Which biaxial strain in the (001) plane gives Mn2ZnAl4Ni (Pmmm) a density of 5.34 g/cm³, within 0.01 g/cm³? Calculations with PBE in VASP will tell us. Before guessing, remember that the setting can only be -4.5, -3, -1.5 and 0 %, because those are the runs we are able to do.

At 0 %, the first calculation comes out at 5.31 g/cm³.

Here is the reasoning. The value is too low, and stretching a crystal usually lowers its density. Following that, we pick -1.5 % and get 5.34 g/cm³.

So we are within the tolerance of the target and can stop here.